Using r2SCAN+rVV10 in VASP 6.6.1, we calculate the minimum direct gap of 12 crystals that contain arsenic one by one until a value of 0.427 eV, within 0.080 eV, is found. All structures used here were relaxed beforehand with PBE.

The table below lists the known mean atomic mass of every candidate.

```
candidate        mean atomic mass (u)
Ga6AsP5 (P3m1)                     54
GaIn2AsP2 (Cm)                     73
Al5SbAs4 (R3m)                     56
Ga4SbAsP2 (Cm)                     67
NaHgAsS3 (Cc)                      66
Ga3SbAs2 (Imm2)                    80
GaInAsP (Pmm2)                     73
AlIn3AsP3 (R3m)                    67
Al6Sb2As3P (Cm)                    55
In8As3P5 (Pm)                      81
Al5As3P2 (R3m)                     42
In5AsP4 (I-4)                      77
```

Among crystals that contain arsenic, a higher mean atomic mass has mostly gone together with a smaller minimum direct gap in earlier results, and the choice of candidates is guided by this.

The search begins with In5AsP4. Its minimum direct gap is 0.681 eV. Because this is too high, the search moves to In8As3P5, a crystal with a higher mean atomic mass of 81 u. Its result is 0.475 eV. This value agrees with the target of 0.427 eV within the tolerance, so this crystal is the one looked for.